For Cd3Br4F2 (I4/mmm), the pressure was varied to bring the volume per atom to 27.690 Å³, within 0.200 Å³. Each run was a PBE calculation in GPAW. The only settings at which runs could be carried out were 0, 1.5, 3 and 4.5 GPa.

The search began at 0 GPa, with a result of 31.286 Å³.

At this point the value was too high. From physics, pressure lowers the volume per atom. Following this, 1.5 GPa was run next and gave 29.733 Å³.

A linear estimate from the last two runs put the target at about 3.5 GPa. The closest setting available was 3 GPa, and the run there gave 28.538 Å³.

A straight line through the last two runs reached the target at about 4.1 GPa. The nearest available setting was 4.5 GPa, which gave 27.569 Å³.

Since this lay within the tolerance, no further runs were needed, and four runs had been made in total.